This section identifies a crystal among 12 crystals that contain molybdenum whose density equals 11.1 g/cm³ within 0.4 g/cm³. Each candidate is calculated in turn with SevenNet-0 in SevenNet.

The table below lists the mean atomic mass, which we know in advance for all candidates.

\begin{tabular}{lrr}
\hline
candidate & structure & mean atomic mass (u) \\
\hline
ZrHf2MoO8 & Amm2 & 56.01 \\
Co3Ir5Mo8 & Fmm2 & 119.09 \\
NbCo10Mo & R-3 & 64.85 \\
Re2WMo5 & P-4m2 & 129.50 \\
TiMoC2 & R-3m & 41.96 \\
W5MoSi3C3 & P31m & 94.62 \\
TaCo6Mo & P-6m2 & 78.81 \\
TaW2Mo & Heusler & 161.15 \\
NbPt6Mo & P-6m2 & 169.92 \\
VMoN2 & R-3m & 43.73 \\
Al2WMoN4 & P3m1 & 48.72 \\
Nb2Mo3 & I4/mmm & 94.73 \\
\hline
\end{tabular}

In earlier results for crystals that contain molybdenum, crystals with a higher mean atomic mass mostly show a higher density. The search relies on this trend.

For ZrHf2MoO8, the first candidate, the calculation gives 8.3 g/cm³.

This is too low, so we turn to a crystal with a higher mean atomic mass: W5MoSi3C3, with a mean atomic mass of 94.62 u, gives 12.3 g/cm³.

From a straight line through the two most recent results, the target corresponds to a mean atomic mass of about 83.04 u. The closest remaining crystal is TaCo6Mo (78.81 u), with a result of 11.1 g/cm³.

The crystal thus meets the target of 11.1 g/cm³, and no further candidate is needed.